The question is which of 11 crystals of space group C2/m that contain nitrogen has a minimum direct gap of 1.43 eV, within 0.05 eV. The minimum direct gap is calculated one candidate at a time with r2SCAN in GPAW 26.7.0. Earlier calculations give the formation energy for every candidate. The following table lists them.

| candidate | formation energy (eV/atom) |
|---|---|
| Sc4InN5 | −1.72 |
| Sc2AlN3 | −1.83 |
| Mg2HgC3N6 | −0.36 |
| Sc5Al3N8 | −1.80 |
| Y2Sc2InN5 | −1.61 |
| Sc2AlIn2N5 | −1.03 |
| YScAlN3 | −1.67 |
| YSc4InN6 | −1.74 |
| YScN2 | −2.03 |
| Y2Sc2AlN5 | −1.78 |
| YSc2In3N6 | −0.99 |

For crystals of space group C2/m that contain nitrogen, earlier results link the formation energy and the minimum direct gap. Where the formation energy is higher, the minimum direct gap is mostly larger. This guides the selection. The first candidate is Sc5Al3N8. Its minimum direct gap comes out as 0.95 eV. This is too low. A crystal with a higher formation energy is next: Y2Sc2InN5, with −1.61 eV/atom. It gives 1.60 eV. From a linear estimate through the last two points, the target lies at a formation energy of about −1.66 eV/atom. YScAlN3, at −1.67 eV/atom, comes closest and returns 1.55 eV. The value is above the target. The next candidate needs a lower formation energy. Y2Sc2AlN5 has −1.78 eV/atom and gives 1.46 eV. The tolerance is met by this crystal. The search took four runs in total.